### Search over strain along [110] under uniaxial stress for a wanted mean nearest-neighbour distance of AlCuTe2 (I-42d)

For AlCuTe2 (I-42d), the strain along [110] under uniaxial stress was sought at which the mean nearest-neighbour distance equals 2.572 Å, within 0.001 Å. The answer was obtained from PBEsol calculations in SIESTA 5.4.2. The settings at which runs are possible are limited to -2.4, -1.2, 0, +1.2 and +2.4 %.

The search was started at 0 %, where 2.584 Å was obtained. So far the value is too high. The next setting, -2.4 %, was picked on the side indicated by the fact that stretching a crystal usually moves its atoms apart, and it gave 2.572 Å. The tolerance is met by this value, so the search was concluded.